Tuning the mean nearest-neighbour distance of Y2Te2O (P-6m2) through the strain along [0001] under uniaxial stress

The mean nearest-neighbour distance of Y2Te2O (P-6m2) depends on the strain along [0001] under uniaxial stress. We look for the strain along [0001] under uniaxial stress that gives 2.7321 Å, within 0.0008 Å. For this we run PBE calculations in ABINIT. The calculations can be done only at -2, -1, 0, +1 and +2 %.

At 0 %, the first run gives 2.7366 Å. Our value is too high. It is known that stretching a crystal usually moves its atoms apart. This points to -2 % as the next setting. With -2 %, the value is 2.7283 Å. A linear estimate from the last two runs points to about -1.1 %. We take the nearest setting, -1 %. The result is 2.7325 Å. This value is close enough to the target. No further runs are needed.